## Finding a target Young's modulus among crystals of four elements

I want to find which of 11 crystals of four elements has a Young's modulus of 131 GPa, within 6 GPa. I calculate the Young's modulus for one candidate at a time with SevenNet-l3i5 in SevenNet 0.13.0. Earlier calculations give the following volumes per atom for the candidates:

| candidate | volume per atom (Å³) |
|---|---|
| Ge8Te3Se2S3 (C2/m) | 23.565 |
| YIn2BiO6 (P-3m1) | 15.166 |
| Mg3PbTe2Se2 (Pm) | 33.818 |
| MgZn2Cd3O6 (Cm) | 14.525 |
| Na3Ta2NbO9 (P-3m1) | 12.721 |
| Na2LiRh3O6 (C2/m) | 10.863 |
| Ti2RuBiO6 (R3) | 11.665 |
| Mg2Zn3CdO6 (Cm) | 13.052 |
| MnFeCo3Ni3 (P4mm) | 10.933 |
| ZnHgTeSe (R3m) | 30.043 |
| ZnHgSeS (R3m) | 25.307 |

I go by a trend among crystals of four elements: a larger volume per atom usually comes with a lower Young's modulus. Starting with ZnHgTeSe, I get a Young's modulus of 40 GPa. Below target. Next candidate: Ge8Te3Se2S3, volume per atom 23.565 Å³, which is smaller. It gives 61 GPa. That is too low, so next is a crystal with a smaller volume per atom: YIn2BiO6, at 15.166 Å³. It gives 130 GPa. This is within tolerance, so the search ends here after three runs.